Volume per atom of In4I2BrCl (Cm) as a function of pressure

Question: at which pressure does the volume per atom of In4I2BrCl (Cm) reach 29.4 Å³, within 0.1 Å³? We answer this with LDA calculations in CP2K 2026.2. Only the settings 0, 0.5, 1 and 1.5 GPa are available for runs.

Run 1 is at 1 GPa and gives 29.8 Å³. The search stands at a value that is too high. It is known that pressure lowers the volume per atom. Following that, the next setting is 1.5 GPa. It gives 29.4 Å³. This value is close enough to the target of 29.4 Å³. The search took two runs.